**Matching a required elastic constant C44 within crystals that contain carbon**

An elastic constant C44 of 84 GPa, to within 7 GPa, is sought among 17 crystals that contain carbon. One candidate at a time is calculated with PET-OMAD-S in UPET. In the following table, the formation energy known from earlier calculations is shown for each candidate.

| candidate | structure | formation energy (eV/atom) |
|---|---|---|
| HfTaNbC3 | I4mm | −0.8031 |
| Ta3Al2Si2C3 | R3m | −0.3472 |
| YRh3C | Pm-3m | −0.5362 |
| Hf2BC | R-3m | −0.6984 |
| LiGaC | P6_3/mmc | 0.2364 |
| Sr6TeCN2 | P4/mmm | −0.4239 |
| Ti2Mo2CN3 | R3m | −1.0048 |
| HfVWC3 | P3m1 | −0.4748 |
| Ta6AlSiC4 | P-6m2 | −0.6270 |
| Ta2NbC3 | P-3m1 | −0.6725 |
| HfTi3WC5 | R3m | −0.7639 |
| YB2C2 | P4/mbm | −0.5019 |
| Si3Ge2SnC2 | P3m1 | 0.3378 |
| Ti3GaC2 | P6_3/mmc | −0.8914 |
| GePb5C4 | P3m1 | 1.3077 |
| HfAlWC | P-6m2 | −0.4072 |
| LiAlC | P6_3/mmc | 0.0843 |

In earlier results for crystals that contain carbon, the formation energy and the elastic constant C44 mostly change in opposite directions: a higher formation energy is accompanied by a lower elastic constant C44. The choice of candidates follows this trend.

1. Starting with GePb5C4, the result is 19 GPa.
2. The value falls short of the target. Next, Si3Ge2SnC2 is chosen for its lower formation energy (0.3378 eV/atom), and 49 GPa is obtained.
3. By a straight line through the last two points, the target lies near a formation energy of −0.7938 eV/atom. HfTaNbC3, with −0.8031 eV/atom, comes closest and gives 121 GPa.
4. A straight line through the last two results puts the target at a formation energy of about −0.2168 eV/atom. Of the remaining candidates, Ta3Al2Si2C3 comes nearest (−0.3472 eV/atom) and gives 86 GPa.

This is the crystal that was sought, and the search ends after four runs.